### Finding the number of layers at which MgCl2 (CdI2 type) reaches a chosen band gap

The aim is a band gap of 8.178 eV for MgCl2 (CdI2 type), within 0.020 eV, by changing the number of layers. Each setting was calculated with PBE0@PBE, using GPAW. The structures were not relaxed with the same method. That step had been done with PBE+D3(BJ) beforehand. Since the calculations can only be done at 1, 2, 3 and 4 layers, the question really comes down to which of these settings gets closest.

Starting at 2 layers, the value is 8.043 eV.

This is below the target. With only one point it is not clear in which direction to move, so I tried 3 layers next, which gives 7.909 eV.

Moving this way made things worse. Going back to the other side, at 1 layer, gives 8.192 eV.

This result is within the tolerance, which ends the search.